The question addressed was at which strain along [100] under uniaxial stress the volume per atom of CaFe2AsP (I4mm) attains 14.749 Å³, within 0.009 Å³. It was answered by PBEsol calculations performed with VASP. No runs can be carried out except at -3, -2, -1 and 0 %.

The first run, at 0 %, gave 14.832 Å³. So far the result is too high. It is known that stretching a crystal usually gives it more volume. Accordingly, -2 % is chosen as the next setting, and 14.731 Å³ is obtained. The target falls between the values obtained at -2 % and 0 %. An intermediate run at -1 % gave 14.777 Å³. Between -2 % and -1 %, which are neighbours among the available settings, the target of 14.749 Å³ is passed, but neither of their results falls within the tolerance. The result closest to the target is that of -2 %, with 14.731 Å³. By a straight line between the two results, the target would be reached at about -1.6 %.